Among 8 crystals with the half-Heusler structure that contain silicon, a crystal with a band gap of 0.548 eV (tolerance 0.050 eV) is sought. Candidates are calculated one after the other with PBEsol using Elk 10.4.9. Prior to these calculations, all structures were relaxed using PBE. Each candidate is listed with its mean atomic mass, which is known beforehand.

```
candidate  mean atomic mass (u)
ZrPtSi                    104.8
NiMoSi                     60.9
TiNiSi                     44.9
HfPtSi                    133.9
TiPtSi                     90.3
NbNiSi                     59.9
TaNiSi                     89.2
VNiSi                      45.9
```

In earlier results for crystals with the half-Heusler structure that contain silicon, the mean atomic mass and the band gap mostly rise together: a higher mean atomic mass is accompanied by a larger band gap. The choice of candidates follows this trend.

For NiMoSi, the first candidate, a band gap of 0.000 eV is calculated. The value falls short of the target. Next, TiPtSi is chosen for its higher mean atomic mass (90.3 u), and 0.879 eV is obtained. By a straight line through the last two points, the target lies near a mean atomic mass of 79.2 u. TaNiSi, with 89.2 u, comes closest and gives 0.000 eV. On the basis of the results obtained and the rule by which the search was guided, the wanted crystal is expected to have a mean atomic mass between 89.2 u and 90.3 u. No untried candidate falls within this range, and the search is therefore closed without a match. The closest result, 0.879 eV, was obtained for TiPtSi.